Looking for a minimum direct gap of 3.7 eV within 0.3 eV among 12 crystals of space group R3m, calculating one candidate at a time with G0W0@PBE in VASP. Before these calculations, all structures had been relaxed with PBEsol.

Here is the mean atomic mass for every candidate, known before the search:

```
candidate	mean atomic mass (u)
KNbS3	46
LiAlSe2	48
PbTiO3	61
Ga3InP4	56
RbClO3	34
MgPbTeSe	110
KCNO	20
AlBP2	25
AlBN2	16
ScBN2	21
Hf2NiPtSn2	141
AlBAs2	47
```

Among crystals of space group R3m, a higher mean atomic mass mostly goes with a smaller minimum direct gap in earlier results. We use that to guide the choice. KCNO goes first and gives 7.8 eV. Too high, so we chose PbTiO3, with a higher mean atomic mass of 61 u. It gives 4.0 eV. This one fits 3.7 eV within the tolerance, so the search ends here after two runs.